Which value of the share of Ta replaced by V gives TaC (rock salt) the wanted volume per atom

We sought the share of Ta replaced by V at which the volume per atom of TaC (rock salt) reaches 10.70 Å³, within 0.09 Å³. The volume per atom was calculated with HISS in the unnamed plane-wave code. Only 0, 25, 50, 75 and 100 % are available as settings for the runs.

A first calculation at 0 % yields 10.90 Å³. Since the first run used an extreme setting and came out too high, the search could only continue in one direction. 25 % was next and gave 10.44 Å³. No available setting reaches 10.70 Å³ within the tolerance. The two neighbouring settings 0 % and 25 % give results on either side of it. Of these, 0 % is closer, with 10.90 Å³. Linear interpolation places the target at about 11 %.